## Finding a crystal with the wanted density of states near the Fermi level among crystals of space group Cmmm

The question: which of 10 crystals of space group Cmmm has a density of states near the Fermi level of 0.44 states/eV per atom, within 0.02 states/eV per atom? We calculate the density of states near the Fermi level with LDA in CP2K, one candidate at a time. Before these calculations, the crystal structures were relaxed with a different method, PBEsol. Here are the candidates with their known mean atomic mass:

<table>
<tr><th>candidate</th><th>mean atomic mass (u)</th></tr>
<tr><td>Mn2AlB2</td><td>31.7</td></tr>
<tr><td>Mn2InB2</td><td>49.3</td></tr>
<tr><td>TiAl2</td><td>33.9</td></tr>
<tr><td>TiVO4</td><td>27.1</td></tr>
<tr><td>Fe3Ni</td><td>56.6</td></tr>
<tr><td>V2GeO</td><td>47.6</td></tr>
<tr><td>AlFe2B2</td><td>32.1</td></tr>
<tr><td>CoCu</td><td>61.2</td></tr>
<tr><td>Zr3MoN4</td><td>53.2</td></tr>
<tr><td>Fe3Co2Ni</td><td>57.3</td></tr>
</table>

Earlier results give a guide for crystals of space group Cmmm: when the mean atomic mass is higher, the density of states near the Fermi level is mostly higher as well.

The first candidate, CoCu, comes out at 0.99 states/eV per atom.

Above the target, so we choose AlFe2B2, whose mean atomic mass of 32.1 u is lower, and obtain 0.42 states/eV per atom.

So this is the crystal we wanted, and the search ends here.